We search 8 crystals of two elements for one whose band gap equals 3.2 eV within 0.1 eV. Each candidate requires a calculation with LAK, carried out in VASP. The geometries entering these calculations come from an earlier relaxation with r2SCAN+D3(BJ). The table below lists the candidates together with their mean atomic mass, which is already known.

```
candidate  structure  mean atomic mass (u)
MoTe2         P2_1/m                 117.0
MoS2        P6_3/mmc                  53.4
AsI3             R-3                 113.9
TiS2       CdI2 type                  37.3
SnBr4         P2_1/c                  87.7
Hf3Te2        I4/mmm                 158.1
AlCl3            R-3                  33.3
HfS2       CdI2 type                  80.9
```

Among crystals of two elements, a higher mean atomic mass has mostly been found together with a smaller band gap in earlier results. The search makes use of this.

For Hf3Te2, taken first, the result is 0.0 eV. The value is below the target, which points to a lower mean atomic mass. Accordingly, SnBr4 (mean atomic mass 87.7 u) is calculated and gives 3.2 eV. This agrees with the target of 3.2 eV within the tolerance, which identifies the crystal sought after two runs.